The aim of this experiment is to find the biaxial strain in the (001) plane at which Hf2TaWO8 (Cmmm) has a density of 10.221 g/cm³, with a tolerance of 0.010 g/cm³. The runs use LDA in VASP. The possible settings for a run are limited to -3, -2, -1 and 0 %, so the answer has to be found among these values.

We begin at -1 %, which yields 10.121 g/cm³. The value so far is too low. Since stretching a crystal usually lowers its density, the next run moves to -3 %, which gives 10.307 g/cm³.

A linear estimate from the last two points puts the target near -2.1 %, so the run is made at -2 %, the closest setting available, and gives 10.216 g/cm³. With this the target of 10.221 g/cm³ is met within the tolerance, and the search is complete.